## Searching crystals that contain gallium for a target minimum direct gap

Here the question is which of 11 crystals that contain gallium gives a minimum direct gap of 1.04 eV. A deviation of 0.08 eV is allowed. The minimum direct gap is calculated candidate by candidate, using PBEsol in VASP 6.6.1.

Each candidate's formation energy comes from an earlier calculation. The table gathers these values.

```
candidate        structure  formation energy (eV/atom)
TaGaPt        half-Heusler                       -0.58
Al6GaInN8             C2/m                       -0.96
YAl2GaN4            I4/mmm                       -0.95
YAl2Ga2InSb6            Cm                       -0.12
Ga2InN3             P6_3mc                       -0.36
Ga4InP5                 Cm                       -0.35
Sc3GaIn2N6              Cm                       -0.98
AlGa4In3N8              Pm                       -0.45
Ga4C3                 R-3m                        0.50
GaInHgTe4              I-4                       -0.26
BaAlGaBr2O3          P-62c                       -2.18
```

The choice is guided by earlier results. In crystals that contain gallium, the formation energy and the minimum direct gap mostly move in opposite directions. A higher formation energy points to a smaller minimum direct gap.

1. The first calculation is for BaAlGaBr2O3. It gives a minimum direct gap of 2.67 eV.
2. That is too high. So the next crystal should have a higher formation energy. The choice is YAl2GaN4, with a formation energy of -0.95 eV/atom. It gives 1.70 eV.
3. Use a straight line through the two latest results. It suggests a formation energy of about -0.11 eV/atom. The nearest candidate left is YAl2Ga2InSb6, at -0.12 eV/atom. It gives 0.29 eV.
4. The last two results define a straight line. That line meets the target at a formation energy near -0.56 eV/atom. So TaGaPt is next, at -0.58 eV/atom. It yields 0.99 eV.

The value lies within the tolerance. The crystal we wanted has been found.